We sought the crystal among 8 crystals of space group R-3m whose isotopically pure lattice thermal conductivity at 300 K is 385 W/(m K), within 2 W/(m K). The isotopically pure lattice thermal conductivity at 300 K was calculated for one candidate at a time with PET-OMat-S in UPET.

Each candidate is listed below with its known mean atomic mass.

```
candidate,mean atomic mass (u)
InAlN2,42.45
AlCuO2,30.63
NaLaSe2,79.96
Ca2PI,59.51
BP,20.89
GaCuO2,41.32
InCuO2,52.59
K4BeP2,32.48
```

For crystals of space group R-3m, earlier results indicate that the isotopically pure lattice thermal conductivity at 300 K is mostly lower where the mean atomic mass is higher. The choice of candidates follows this trend. For the first candidate, InCuO2, the isotopically pure lattice thermal conductivity at 300 K came out as 20 W/(m K). To raise the result, the next candidate needed a lower mean atomic mass. AlCuO2, with 30.63 u, gave 48 W/(m K). With the result below the target, we turned to BP, whose mean atomic mass of 20.89 u is lower. It yielded 386 W/(m K). It is therefore the crystal that was looked for. The search required three runs.